## Screening crystals that contain phosphorus for a chosen maximum zone-centre phonon frequency without LO shift

Among 11 crystals that contain phosphorus, I looked for one with a maximum zone-centre phonon frequency without LO shift of 331.94 cm⁻¹ (within 20.00 cm⁻¹), calculating the candidates one after another with PET-OMat-S in UPET 0.3.1. Here are the values of mean nearest-neighbour distance for the candidates, all from earlier calculations:

<table>
<tr><th>candidate</th><th>mean nearest-neighbour distance (Å)</th></tr>
<tr><td>MgZnPI (P3m1)</td><td>2.4746</td></tr>
<tr><td>GaIn2AsP2 (Cm)</td><td>2.4993</td></tr>
<tr><td>MnZnPI (P3m1)</td><td>2.5918</td></tr>
<tr><td>GaFe2P (P2_1)</td><td>2.2474</td></tr>
<tr><td>Al4PN3 (P3m1)</td><td>1.9593</td></tr>
<tr><td>Ni2PI (P-6m2)</td><td>2.4554</td></tr>
<tr><td>Zn2GeAsP (P4mm)</td><td>2.5374</td></tr>
<tr><td>Zr2PN (R-3m)</td><td>2.4107</td></tr>
<tr><td>BP (wurtzite)</td><td>1.9653</td></tr>
<tr><td>ZnRuP2 (R3m)</td><td>2.2756</td></tr>
<tr><td>TaWMo2P4 (Amm2)</td><td>2.4703</td></tr>
</table>

Among crystals that contain phosphorus, earlier results indicate that a larger mean nearest-neighbour distance usually goes with a lower maximum zone-centre phonon frequency without LO shift. That trend is used to guide the search.

First up is TaWMo2P4, with a result of 430.39 cm⁻¹. The result is too high, so a crystal whose mean nearest-neighbour distance is larger comes next. That is MnZnPI (2.5918 Å), which gives 244.69 cm⁻¹. A straight line through the last two results puts the target at a mean nearest-neighbour distance of about 2.5347 Å. Of the remaining candidates, Zn2GeAsP comes closest at 2.5374 Å, and it gives 216.11 cm⁻¹. This is a step away from the target for Zn2GeAsP, which the rule of thumb did not predict, so the mean nearest-neighbour distance is not the whole story. The search continues with the remaining candidates. As the result lies below the target, the search continues with MgZnPI, where the mean nearest-neighbour distance is smaller at 2.4746 Å, and obtains 370.39 cm⁻¹. The last two results, joined by a straight line, suggest a mean nearest-neighbour distance of about 2.4903 Å. That makes GaIn2AsP2 the next choice, with 2.4993 Å, and it returns 325.56 cm⁻¹. GaIn2AsP2 meets the target with 325.56 cm⁻¹, after five runs.